For GaInCu2O4 (P-3m1), the question is which biaxial strain in the (10-10) plane brings the band gap to 0.48 eV within 0.01 eV. Calculations with PBEsol+U+D3 in SIESTA 5.4.2 were used to find out. The crystal structures had already been relaxed with PBE before these calculations were done. It should be said that runs could only be carried out at -2, -1, 0, +1 and +2 %, and no intermediate settings were considered.

Starting at 0 % gives a value of 0.42 eV. This is too low, and one run does not show which way to go, so a second run was made at -2 %. It gives 0.54 eV. A linear estimate based on the last two runs gives about -1.0 %. The nearest available setting is -1 %, and there the result is 0.48 eV. This lies close enough to the target of 0.48 eV, and the search was therefore stopped after three runs.